One by one, 13 crystals of space group Pm that contain sulfur can be calculated with GLLB-SC in GPAW 26.7.0. The question is which of them has an effective hole mass of 0.11 mₑ, within 0.02 mₑ. The atomic positions and cell shapes were taken from rev-vdW-DF2 relaxations done beforehand. Each candidate's minimum direct gap has been calculated before. The values are as follows.

```
candidate,minimum direct gap (eV)
PtSnSe3S,0.7
Ge8Te4Se3S,0.7
Sn4TeSe2S,1.2
Ge4Te3S,0.6
Ge3SnSe3S,1.4
Ge7SnSe6S2,1.5
Mo4TeSe4S3,1.5
Ge3SnS4,1.9
Ge8TeSe4S3,1.3
Sn2Pb2Se3S,1.6
Ge8Se7S,1.3
W3MoSe3S5,1.8
ZrPtSe2S2,1.0
```

Among crystals of space group Pm that contain sulfur, a larger minimum direct gap has mostly gone with a larger effective hole mass in earlier results, and the search uses this to pick candidates.

The search starts with W3MoSe3S5, whose effective hole mass turns out to be 0.83 mₑ. Since the result is too high, the search turns to PtSnSe3S, whose minimum direct gap is smaller at 0.7 eV. Its result is 0.30 mₑ. That is too high, so the next candidate should have a smaller minimum direct gap: Ge4Te3S, at 0.6 eV. It gives 0.12 mₑ. That matches the target of 0.11 mₑ within the tolerance, so the search ends with this crystal.